### How to screen crystals of space group Pm for a target minimum direct gap

In this example, the question is which of 11 crystals of space group Pm has a minimum direct gap of 1.6 eV, within 0.2 eV. We calculate the minimum direct gap for one candidate at a time, using r2SCAN in VASP. Before we start, let's look at the volume per atom of each candidate, as found in earlier calculations.

| candidate | volume per atom (Å³) |
|---|---|
| ZnCd2HgTe4 | 33.577 |
| ZrHfGe2O8 | 11.354 |
| Mg3Zn2Cd3Te8 | 32.930 |
| ZrHfSn2O8 | 11.671 |
| Na2AsPH8O10 | 9.802 |
| NaAuH2S2 | 17.442 |
| Ti3GeO8 | 15.427 |
| ZrHfSi2O8 | 10.688 |
| Zr2TiPb3O9 | 14.081 |
| ZnAl2SnN4 | 11.926 |
| AlGa4In3N8 | 12.800 |

Here a trend helps: among crystals of space group Pm, a larger volume per atom mostly goes with a smaller minimum direct gap, according to earlier results. This guides which candidate to try next.

As a first try, ZrHfSi2O8 gives 4.9 eV. That is too high, so next is a crystal with a larger volume per atom: Mg3Zn2Cd3Te8, at 32.930 Å³. It gives 1.6 eV. This is the crystal we were looking for, so the search is finished.